The target was a minimum direct gap of 3.12 eV, within 0.06 eV, and the candidates were 9 crystals of space group Immm that contain oxygen. I calculated them one at a time with HSE06 in the unnamed plane-wave code. The structures were not relaxed in these runs, as that had already been done with PBE. The table below gives the known mean atomic mass of each candidate.

| candidate | mean atomic mass (u) |
|---|---|
| Mg3Zn2O5 | 28.4 |
| HfGe3O8 | 43.7 |
| Mg3Cd2O5 | 37.8 |
| TiSi3O8 | 21.7 |
| Mg2ZnO3 | 27.0 |
| HfTi3O8 | 37.5 |
| HfSn3O8 | 55.2 |
| Na2PtO2 | 54.6 |
| TiSn3O8 | 44.3 |

I relied on a trend seen in earlier results for crystals of space group Immm that contain oxygen: a higher mean atomic mass mostly came with a smaller minimum direct gap.

First I calculated Mg3Zn2O5. Its minimum direct gap was 4.54 eV.

Since the value was too high, I went for Na2PtO2, with a higher mean atomic mass of 54.6 u. It came out at 3.29 eV.

The result was above the target, so the next candidate needed a higher mean atomic mass. I chose HfSn3O8 (55.2 u), which gave 3.15 eV.

With 3.15 eV, HfSn3O8 met the target, and I stopped there after three runs.